Strain normal to the plane of Cs6Cl4O (R-3c) as a function of biaxial strain in the (0001) plane

For Cs6Cl4O (R-3c), I searched for the biaxial strain in the (0001) plane that gives a strain normal to the plane of -1.13 %, within 0.10 %. The runs used MACE-MPA-0 in MACE 0.3.16. I can only run it at -2, -1, +1 and +2 %.

At -1 %, the first result is 0.53 %. Right now the value is too high. Since a crystal that is stretched in a plane usually gets thinner across it, I moved to +1 %. The value there is -0.54 %. Drawing a straight line through the last two points puts the target near +2.1 %. The nearest setting I can use is +2 %. It gives -1.09 %. That result meets the target within the tolerance. No further runs are needed.